This search asks which share of As replaced by Sb gives Tl3AsS3 (R3m) a volume per atom of 30.172 Å³, to within 0.040 Å³. Each step is a MACE-MPA-0 calculation in MACE 0.3.16. We can compute the crystal only at 0, 33.3, 66.7 and 100 %.

Starting at 33.3 %, we get 29.239 Å³. That is too low, and one run does not show which way to go, so we try 66.7 %. It gives 30.046 Å³.

The last step went the right way but not far enough, so we move on to 100 %. It gives 30.256 Å³. The search ends without a match. Settings 66.7 % and 100 % sit next to each other and their results enclose the target of 30.172 Å³, but each falls outside the tolerance. The best available is 100 %, giving 30.256 Å³. Interpolating linearly between the two puts the target at roughly 87 %.